Calculations with PBE in VASP 6.6.1 are used to find the strain along [001] under uniaxial stress at which SiGe5N8 (Pm) has a band gap of 2.13 eV. A deviation of up to 0.01 eV is accepted. The available settings are -2, -1, 0, +1 and +2 %, and no others can be run.

A first run at 0 % gives 2.27 eV. The value is too high. With only one run the direction is unknown, so the next run is at -2 %. It gives 2.34 eV. This went the wrong way. The search turns to the other side, at +2 %, which gives 2.13 eV. This is within the tolerance. The search is complete.